Task: among 10 films that contain indium, find one whose band gap is 0.847 eV, within 0.080 eV. Candidates are computed one after another. We use PBE in Quantum ESPRESSO 7.5. From earlier calculations we have the following mean nearest-neighbour distances.

| candidate | crystal structure | film | mean nearest-neighbour distance (Å) |
|---|---|---|---|
| ScZnInO4(11-20) | R3m | 8.6 Å | 2.0059 |
| In4AuIr(11-20) | R-3m | 6.9 Å | 2.7441 |
| In2Se3(100) | Imm2 | 6.2 Å | 2.5391 |
| InAs(10-10) | wurtzite | 15.1 Å | 2.6526 |
| AlIn2AsP2(11-20) | P3m1 | 10.4 Å | 2.4773 |
| ScIn3O6(0001) | – | 10 Å, Sc at the surface | 2.0938 |
| YScInN3(11-20) | P3m1 | 8.4 Å | 2.1912 |
| In3Pd2(10-10) | P-3m1 | 8.0 Å | 2.7342 |
| ScInO3(0001) | R-3 | 9.7 Å | 2.0756 |
| In2AuSn2(001) | C2/m | 19.1 Å | 2.9774 |

For films that contain indium, mean nearest-neighbour distances and band gaps mostly move in opposite directions in earlier results. So a larger mean nearest-neighbour distance points to a smaller band gap. The choice follows this rule. The search begins with ScInO3(0001). It gives 2.798 eV. Too high. The next candidate needs a larger mean nearest-neighbour distance. We take In4AuIr(11-20), at 2.7441 Å. The result is 0.000 eV. The linear estimate from the last two results is a mean nearest-neighbour distance of about 2.5417 Å. The closest remaining candidate is In2Se3(100), with 2.5391 Å. Its result is 1.407 eV. A straight line through the last two results puts the target at a mean nearest-neighbour distance of about 2.6207 Å. Among those left, InAs(10-10) comes nearest, at 2.6526 Å. It gives 0.339 eV. The search is complete, with no crystal found. The bounds on the mean nearest-neighbour distance are 2.5391 Å and 2.6526 Å. They come from the results so far together with the guiding rule. Every untried candidate lies outside them. The closest result belongs to InAs(10-10), at 0.339 eV.